Matching a target ionisation energy within a set of films with (110) faces

This section searches 14 films with (110) faces for an ionisation energy of 4.04 eV within 0.10 eV. Each candidate is calculated in turn with PBEsol in VASP 6.6.1. The following table shows the mean nearest-neighbour distance of each candidate, taken from earlier calculations.

| candidate | crystal structure | film | mean nearest-neighbour distance (Å) |
|---|---|---|---|
| SnPbTe2(110) | – | 10 Å, Sn at the surface | 3.09 |
| LuPO4(110) | I4_1/amd | 7.2 Å | 1.66 |
| Li2S(110) | antifluorite | 22.1 Å | 2.43 |
| ZnSe(110) | zinc blende | 8.1 Å | 2.39 |
| AlSb(110) | zinc blende | 8.7 Å | 2.66 |
| HfNiSi(110) | half-Heusler | 8.1 Å | 2.38 |
| LuNbO4(110) | I4_1/amd | 5.0 Å | 1.90 |
| SrMgSe2(110) | P4/mmm | 8.9 Å | 2.79 |
| Y2Si2O7(110) | C2/m | 5.4 Å | 1.74 |
| BaS(110) | rock salt | 15.7 Å | 3.10 |
| ScNiSb(110) | half-Heusler | 4.3 Å | 2.42 |
| TiO2(110) | I4_1/amd | 10.7 Å | 1.84 |
| Ga2AsP(110) | – | 8 Å, As at the surface | 2.35 |
| YVO4(110) | I4_1/amd | 5.0 Å | 1.80 |

Among films with (110) faces, a larger mean nearest-neighbour distance mostly goes with a lower ionisation energy, according to earlier results. The search uses this to pick the next candidate.

We begin with SrMgSe2(110), which gives 4.54 eV.

The result is too high. A larger mean nearest-neighbour distance points to SnPbTe2(110), with 3.09 Å, and the calculation gives 4.09 eV.

The result matches the target within the tolerance, which identifies this crystal as the one sought.